Target bulk modulus within a set of crystals of space group I4/mmm

Using SevenNet-l3i5 in SevenNet, we calculate the bulk modulus of 15 crystals of space group I4/mmm one by one until one reaches 78.7 GPa within 10.0 GPa. Known volume per atom of the candidates, from earlier calculations:

```
candidate      volume per atom (Å³)
Ag3W                         17.445
Ta3NbIr4                     16.178
Cs2RbF3                      27.205
Sc2InN3                      12.031
Fe5CuPd2N2                   11.636
CoIrRu2                      13.444
Zr2TiN2O                     11.482
BaTiSb2                      31.303
Ba4ZrHfPb2O12                15.770
Sc2AlN3                      10.661
Sc3In2N5                     12.135
LaPt2Si2                     18.558
Sc2GaN3                      11.064
Na4MnTe2Cl2                  26.685
FeSiGe                       13.340
```

For crystals of space group I4/mmm, earlier results link a larger volume per atom mostly to a lower bulk modulus. The next candidate is chosen accordingly.

Sc3In2N5 comes first and gives 190.5 GPa. Since the value is too high, we pick LaPt2Si2, whose volume per atom is larger at 18.558 Å³. The result is 131.8 GPa. A straight line through the last two results meets the target at a volume per atom of about 24.368 Å³, so we calculate Na4MnTe2Cl2, the nearest remaining at 26.685 Å³, and get 18.1 GPa. With all three runs done, the search has not reached its target of 78.7 GPa. The volume per atom sought should fall between 18.558 Å³ and 26.685 Å³, as the results and the search rule indicate, but the untried candidates all lie outside that range. The closest value, 131.8 GPa, belongs to LaPt2Si2.